# A target surface energy among films with (11-20) faces

There are 11 films with (11-20) faces to choose from. We want a surface energy of 0.663 J/m², with a tolerance of 0.040 J/m². The unnamed code computes one candidate at a time with PBEsol. The mean nearest-neighbour distances below are taken from earlier calculations, one per candidate.

| candidate | crystal structure | film | mean nearest-neighbour distance (Å) |
|---|---|---|---|
| NaAuSe(11-20) | P6_3/mmc | 8.8 Å | 2.595 |
| Li2TaNbO6(11-20) | R-3 | 5.2 Å | 1.864 |
| Ge3Pb(11-20) | P3m1 | 6.3 Å | 2.593 |
| Mg2CdHgTe4(11-20) | P3m1 | 9.2 Å | 2.749 |
| MgZn4Te5(11-20) | R3m | 4.3 Å | 2.583 |
| Si2GeC(11-20) | P3m1 | 5.1 Å | 1.988 |
| NiS(11-20) | R3m | 18.8 Å | 2.196 |
| GaAlN2(11-20) | R3m | 6.3 Å | 1.843 |
| CaCu2S2(11-20) | P-3m1 | 7.7 Å | 2.345 |
| AlInSbAs(11-20) | P3m1 | 8.6 Å | 2.538 |
| Ga2CO(11-20) | R3m | 8.2 Å | 1.917 |

For films with (11-20) faces, mean nearest-neighbour distances and surface energies mostly move in opposite directions in earlier results. So a larger mean nearest-neighbour distance points to a lower surface energy. The choice follows this rule. We start with MgZn4Te5(11-20). The result is 0.273 J/m². The value is too low. We choose CaCu2S2(11-20), whose mean nearest-neighbour distance is smaller, at 2.345 Å. It returns 0.675 J/m². This crystal meets the target of 0.663 J/m². The search stops here.